The bulk modulus of crystals of space group Pm that contain phosphorus: finding a match to a target

With PBEsol in the unnamed plane-wave code, the bulk modulus of 9 crystals of space group Pm that contain phosphorus is calculated in turn to find one within 0.9 GPa of 61.0 GPa. The table lists the formation energy of each candidate from earlier calculations.

| candidate | formation energy (eV/atom) |
|---|---|
| Al4Ga2Sb3As2P | -0.22 |
| AlGa5As3P2N | -0.28 |
| In2AsP | -0.20 |
| Al3Ga2InP6 | -0.45 |
| Al2Ga3In2BP8 | -0.29 |
| Al2In2As3P | -0.31 |
| AlGaAsP | -0.43 |
| Ga6SbAs2P3 | -0.30 |
| Al2Ga4P3N3 | -0.45 |

In earlier results for crystals of space group Pm that contain phosphorus, formation energy and bulk modulus mostly move in opposite directions, a higher formation energy coming with lower values of bulk modulus. The next candidate is chosen accordingly.

Calculated first, Al4Ga2Sb3As2P gives 62.0 GPa. This is more than the target, which points toward a higher formation energy. In2AsP, with -0.20 eV/atom, gives 60.5 GPa. Being close enough to 61.0 GPa, this crystal ends the search.